At which pressure does the effective hole mass of NaCoO2 (R-3m) reach 4.326 mₑ, within 0.007 mₑ? To answer this I ran calculations with PBE in VASP 6.6.1. Runs are possible only at the following settings: 0, 5, 15 and 20 GPa.

A first run at 15 GPa gave a value of 3.497 mₑ. Since the value was too low and the direction was not yet known, I made a second run at 5 GPa, obtaining 4.329 mₑ. As this is within the tolerance, no further runs were needed. The search took two runs in total. Between the runs, exactly 4.326 mₑ would lie at about 5.04 GPa, by interpolation.